### Which of the crystals that contain beryllium has the volume per atom we need

We are looking among 10 crystals that contain beryllium for one with a volume per atom of 24.0 Å³, to within 0.6 Å³. Each candidate is calculated separately with PBE in VASP.

The candidates and their known mean atomic mass are listed in the table below.

```
candidate           mean atomic mass (u)
Be2Si (Immm)                          15
Ca4BeBi (F-43m)                       63
Be2WN3 (Cmmm)                         41
Mg2BeSeO2 (P4/mmm)                    28
DyBe (P2_1/c)                         86
Be3H2 (P-3m1)                          6
ZnBe3Se (P6/mmm)                      34
Be3H2 (P321)                           6
BeCdO2 (P1)                           38
BeBr3 (Cu3Au type)                    62
```

To pick candidates we lean on earlier results for crystals that contain beryllium: those with a higher mean atomic mass mostly have a larger volume per atom. For Be3H2 (P-3m1), the first candidate, the volume per atom is 6.8 Å³. Since we fell short, we look for a higher mean atomic mass. BeBr3, at 62 u, gives 24.2 Å³. That meets the target of 24.0 Å³ within the tolerance, and the search stops here.